This section identifies which of 9 crystals of space group Cm has an effective electron mass of 0.48 mₑ, within 0.04 mₑ. We calculated candidates one by one with LDA in VASP. The candidates and their band gap, taken from earlier calculations, are given below.

| candidate | band gap (eV) |
|---|---|
| Zn6Te3SeS2 | 1.0 |
| Bi2Sb2Te2Se3S | 0.4 |
| Al3Ga4As7 | 1.1 |
| TiZnTeO6 | 1.6 |
| AlGa4As5 | 0.7 |
| LaYSc2O6 | 3.2 |
| La3YO6 | 3.8 |
| Y3Al2In3N8 | 1.4 |
| ScAlGa2O6 | 3.5 |

Among crystals of space group Cm, a larger band gap mostly goes with a larger effective electron mass, according to earlier results. This trend guided the search.

1. Bi2Sb2Te2Se3S was calculated first. It gives 0.13 mₑ.
2. To raise the result, we chose Y3Al2In3N8, whose band gap is larger (1.4 eV). This gives 0.45 mₑ.

This is the crystal that was sought.